The volume per atom of HfWN2 (P-6m2) should come to 11.320 Å³, within 0.030 Å³. The question is which biaxial strain in the (0001) plane achieves this. Runs with r2SCAN in VASP 6.6.1 are used to find out. Settings are fixed in advance. They are 0, +1.5, +3 and +4.5 %, and runs are possible at these only.

The first run is at 0 %. It gives 10.824 Å³. The value so far is too low. It is known that stretching a crystal usually gives it more volume. The next setting is therefore +1.5 %. It gives 11.011 Å³. A linear estimate from the last two runs points to about +4.0 %. The closest setting that can be used is +4.5 %. The result there is 11.328 Å³. The result meets the target of 11.320 Å³ within the tolerance. The search stops after three runs.